Calculations with PBE in Quantum ESPRESSO were made, one candidate at a time, to find which of 9 films that contain vanadium reached an ionisation energy of 3.86 eV, within 0.06 eV.

For each candidate, the band gap from earlier calculations is collected in the table below.

```
candidate       crystal structure    film  band gap (eV)
MgV2O6(010)                  C2/m   3.5 Å            2.4
BiVO4(001)                 I4_1/a  11.8 Å            2.3
V2Cd2O7(110)                 C2/m  11.1 Å            2.6
NbVO5(010)                     Cm   5.6 Å            2.1
YVO4(001)                  I4_1/a   5.7 Å            3.1
VPO4(100)                     I-4   7.9 Å            0.4
VGaC2(10-10)               P6_3mc   8.6 Å            0.2
VInO4(010)                   P2/c  17.2 Å            1.6
V2Tl4O7(10-10)              P-3m1  15.8 Å            2.7
```

Earlier results for films that contain vanadium showed that those with a larger band gap mostly had a higher ionisation energy, and this guided the choice of candidates.

Starting with VPO4(100), the ionisation energy was found to be 6.73 eV. Since the result was too high, the next candidate was chosen with a smaller band gap. This was VGaC2(10-10) (0.2 eV), which gave 3.84 eV. This was the crystal that had been sought, and the search ended there.